Determination of the share of Se replaced by Te at which In4Se3S (single layer) attains a specified mean nearest-neighbour distance

This entry documents a search for the share of Se replaced by Te at which In4Se3S (single layer) attains a mean nearest-neighbour distance of 2.636 Å (tolerance 0.006 Å), using PBE in VASP. The search is restricted to the computed settings, namely 0, 33.3, 66.7 and 100 %.

At 33.3 %, the initial calculation yields 2.661 Å. Being too high, the result calls for a second run. With no direction known from one run, 0 % is chosen, giving 2.634 Å.

The search therefore ends, having required two runs in total. An interpolation between the runs places the exact value of 2.636 Å near 2.5 %.